The question is at which biaxial strain in the (001) plane the density of NiCu2Sn (Amm2) reaches 9.042 g/cm³, within 0.009 g/cm³. Calculations with SevenNet-0 in SevenNet 0.13.0 provide the answer. Only the settings -2, -1, 0, +1 and +2 % can be examined, as the runs are restricted to these values.

The search begins at 0 %, where the value is 9.154 g/cm³. It is known that stretching a crystal usually lowers its density. As the result so far was too high, the search continued with +1 %, yielding 9.104 g/cm³. The straight line connecting the two latest results crosses the target at about +2.2 %, and the nearest available choice, +2 %, gives 9.046 g/cm³. This lies within the tolerance, and the search ended there.

The complete series of runs, in the order in which it was carried out, is given in the following table.

```
strain (%)  density (g/cm³)
0                     9.154
1                     9.104
2                     9.046
```